Biaxial strain in the (0001) plane required for a given minimum optical phonon frequency in Mg3BiSb (P3m1)

The aim is the biaxial strain in the (0001) plane giving Mg3BiSb (P3m1) a minimum optical phonon frequency of 62.99 cm⁻¹, within 0.40 cm⁻¹, found by PBEsol calculations in VASP 6.6.1. The runs are restricted to -1.6, -0.8, 0, +0.8 and +1.6 %.

A first calculation at 0 % yields 65.30 cm⁻¹. As the value is too high and the trend unknown, a second run at +0.8 % yields 63.09 cm⁻¹. The result matches the target of 62.99 cm⁻¹ within the tolerance, so the search ends after two runs.